Using PBE in GPAW, we calculate the electron affinity of 11 films with (100) faces that contain sulfur one at a time until one reaches 4.59 eV, within 0.09 eV.

For each candidate, the table below lists the band gap obtained in earlier calculations.

| candidate | crystal structure | film | band gap (eV) |
|---|---|---|---|
| Pb5TeS4(100) | C2/m | 12.4 Å | 0.784 |
| Ba4In2Te2S5(100) | P4/mbm | 4.2 Å | 1.636 |
| Sn2SeS(100) | Pmn2_1 | 8.2 Å | 0.953 |
| Pb4TeS3(100) | C2/m | 14.2 Å | 1.326 |
| GaCuS2(100) | Pmn2_1 | 5.7 Å | 0.998 |
| MgBe2Pb2S5(100) | C2/m | 6.4 Å | 0.743 |
| Zn2CdS3(100) | I-4m2 | 5.9 Å | 1.973 |
| Zn3Te2S(100) | I-4m2 | 6.3 Å | 1.381 |
| CoSbS(100) | Pmn2_1 | 3.6 Å | 0.244 |
| BaS2(100) | Cmmm | 8.6 Å | 0.975 |
| CsCSN(100) | – | 8 Å, S at the surface | 4.012 |

Among films with (100) faces that contain sulfur, a larger band gap has mostly gone together with a smaller electron affinity in earlier results, and the search makes use of this. A first calculation on Pb4TeS3(100) yields 4.08 eV. This is too low, so a crystal with a smaller band gap is chosen next: Pb5TeS4(100), with a band gap of 0.784 eV. It gives 3.78 eV. Contrary to the expected tendency, Pb5TeS4(100) lies further from the target. The band gap alone does not decide the outcome, and we continue. As the value is too low, the next candidate should have a smaller band gap. For CoSbS(100), with 0.244 eV, the calculation gives 4.55 eV. This crystal is therefore the one being looked for, and the search stops.